The target was a mean nearest-neighbour distance of 2.428 Å for Cu2ZnSnSe4 (I-42m), with a tolerance of 0.001 Å, and the setting to find was the biaxial strain in the (100) plane. All runs used PBEsol in VASP. The set of settings open to calculation was 0, +0.5, +1 and +1.5 %, and nothing else.

Starting at +0.5 %, I got 2.423 Å. With the result too low, I used the fact that stretching a crystal usually moves its atoms apart to pick the side of the next step. +1.5 % gave 2.429 Å. The result was within the tolerance, which ended the search after two runs. An interpolation between the calculated points gave about +1.333 % for exactly 2.428 Å.